### Finding the pressure that gives BaNa4N2 (I4_1/amd) a chosen mean nearest-neighbour distance

Which pressure gives BaNa4N2 (I4_1/amd) a mean nearest-neighbour distance of 2.3466 Å, to within 0.0050 Å? PET-OMat-S+D3(BJ) runs in UPET 0.3.1 settle this. The accessible settings are limited to 0, 2, 4 and 6 GPa.

A first run at 0 GPa yields 2.4267 Å. The result so far is too high. As pressure usually brings the atoms closer together, the search moves to 2 GPa, which yields 2.3836 Å. By a straight line through the last two points, the target lies at about 3.7 GPa. 4 GPa is nearest and gives 2.3487 Å. This lies within the tolerance of the target, so no further run is needed. Total: three runs.